Using GFN1-xTB in tblite, we search for the biaxial strain in the (0001) plane at which the in-plane stress of AlGaInP3 (P3m1) comes to −1.5 GPa, allowing a deviation of 0.3 GPa. The setting must come from the list -2, -1, +1 and +2 %, as these are the only values at which a run is possible.

We start the search at −2 %, which gives −3.0 GPa. So far the value is too low. Given that more stretching needs more tensile stress, the search turns to −1 %, where the calculation yields −1.5 GPa. This lies within the tolerance, and the search ends after two runs.